Runs with PET-OMat-S in UPET determine at which biaxial strain in the (001) plane the density of NbC (rock salt) comes to 7.71 g/cm³, within 0.02 g/cm³. Calculations can be run at -1.6, -0.8, 0, +0.8 and +1.6 % only.

First run at 0 %: 7.62 g/cm³.
The value so far is too low. Since stretching a crystal usually lowers its density, the next run uses -1.6 %, which gives 7.81 g/cm³.
The last two runs, joined by a straight line, put the target at about -0.76 %. The run at -0.8 %, nearest available, gives 7.72 g/cm³.
That is close enough to the target, so the search stops here.